Among 13 crystals that contain carbon, I'm looking for one whose volume per atom comes to 10.94 Å³, within 0.09 Å³. Method: vdW-DF in SIESTA 5.4.2, one candidate per run.

The mean atomic mass is already known for each candidate:

| candidate | mean atomic mass (u) |
|---|---|
| Nb4Mo2C3N3 (P3m1) | 53 |
| Zr2Nb4C3N3 (P3m1) | 53 |
| Hf2CN4 (P-3m1) | 61 |
| NbCrCN (R3m) | 43 |
| Ti4C3O (Cmmm) | 30 |
| ZrNb3C4 (R-3m) | 52 |
| Mn2Cr2C (P4/mmm) | 45 |
| CaZrSeC (P3m1) | 56 |
| SiC (P6_3mc) | 20 |
| WSi2C3 (P3m1) | 46 |
| ZrNbC2 (P4/mmm) | 52 |
| Nb4CN3 (Cmmm) | 53 |
| NbSi2C3 (P3m1) | 31 |

The choice leans on earlier results for crystals that contain carbon, where a higher mean atomic mass has mostly meant a larger volume per atom. Starting with ZrNbC2, the calculated volume per atom is 12.45 Å³. That's too high, so next is a crystal with a lower mean atomic mass: WSi2C3, at 46 u. It gives 11.72 Å³. The last two results, joined by a straight line, point to a mean atomic mass of about 40 u. Among the candidates left, NbCrCN is nearest, with 43 u, and gives 10.46 Å³. A straight line through the last two results puts the target at a mean atomic mass of about 44 u. Among the remaining candidates, Mn2Cr2C comes nearest, at 45 u. It gives 10.90 Å³. So this crystal is the one, and no further candidates need checking.